**Finding the pressure that gives MoC (WC type) a chosen minimum optical phonon frequency**

The question is which pressure brings the minimum optical phonon frequency of MoC (WC type) to 600.5 cm⁻¹, within 2.0 cm⁻¹. Calculations with PET-OMAD-S in UPET answer it. Runs are possible only at 0, 2.5, 5 and 10 GPa.

Starting at 2.5 GPa yields 590.0 cm⁻¹. The value is too low, and one run gives no direction. So the next run is at 0 GPa. It gives 579.9 cm⁻¹. The linear estimate from the last two runs is about 5.1 GPa. The closest setting on offer is 5 GPa. The result is 599.9 cm⁻¹. The value falls inside the tolerance. The search took three runs in all.

The table lists every run described above, in the order made.

```json
[
  {"pressure (GPa)": 2.5, "min. optical phonon at Γ (cm⁻¹)": 590.0},
  {"pressure (GPa)": 0, "min. optical phonon at Γ (cm⁻¹)": 579.9},
  {"pressure (GPa)": 5, "min. optical phonon at Γ (cm⁻¹)": 599.9}
]
```